Task: find the share of Ir replaced by Cu at which the longitudinal speed of sound of YIr (CsCl type) reaches 4.14 km/s, within 0.02 km/s. Each trial is a PET-OMAD-S calculation in UPET 0.3.1. The settings that can be run are 25, 50, 75 and 100 %, and nothing in between.

Starting at 25 %, the result is 3.95 km/s. Since the starting setting was an extreme one and its result came out too low, the search can only move in one direction. Trying 75 % gives 4.25 km/s. From a linear estimate based on the last two runs, the target lies near 57 %. The closest setting we can use is 50 %, giving 4.14 km/s. This result lies within the tolerance, and the search ends here.